## Matching a target density within crystals of space group Pm-3m

I search 10 crystals of space group Pm-3m for a density of 12.220 g/cm³, within 0.400 g/cm³, calculating each candidate in turn with r2SCAN in VASP 6.6.1. The mean atomic mass of all candidates is known beforehand. It is given in the following table.

| candidate | mean atomic mass (u) |
|---|---|
| HgPd3C | 106.4 |
| CaGa6 | 65.5 |
| Na3LiI4 | 72.9 |
| Ca3ZnS4 | 39.2 |
| MgCu3O4 | 34.9 |
| ScPt3B | 128.2 |
| CaPb3F8 | 67.8 |
| Na3ClO | 24.1 |
| Y3InN4 | 54.7 |
| Mg8Si3Ge | 29.3 |

I choose the next candidate using a trend seen earlier for crystals of space group Pm-3m: where the mean atomic mass is higher, the density is mostly higher as well. First I calculate Na3ClO and get 2.258 g/cm³. That is too low, so I take a crystal with a higher mean atomic mass next: ScPt3B, whose mean atomic mass is 128.2 u. It gives 14.042 g/cm³. Linear estimate from the last two runs: a mean atomic mass of about 112.1 u. Of those left, HgPd3C (106.4 u) is nearest and gives 12.120 g/cm³. This is the crystal I was looking for, so the search ends here.